## Tuning the volume per atom of AlGe2SbTe5 (P3m1) by pressure

We look for the pressure that brings the volume per atom of AlGe2SbTe5 (P3m1) to 29.4 Å³, to within 0.2 Å³, with rVV10 calculations run in the unnamed plane-wave code. Runs can be done only at 0, 1.5, 3 and 6 GPa.

At 0 GPa, the first result is 29.8 Å³. So far the result is too high, and pressure lowers the volume per atom. The search therefore moves to 3 GPa and obtains 27.9 Å³. With the target bracketed by 0 GPa and 3 GPa, the next setting is 1.5 GPa, which gives 28.8 Å³. Result: no suitable setting. The target 29.4 Å³ falls between the results of the adjacent settings 0 GPa and 1.5 GPa, both outside the tolerance. Best is 0 GPa, with 29.8 Å³, and a linear estimate gives about 0.6 GPa.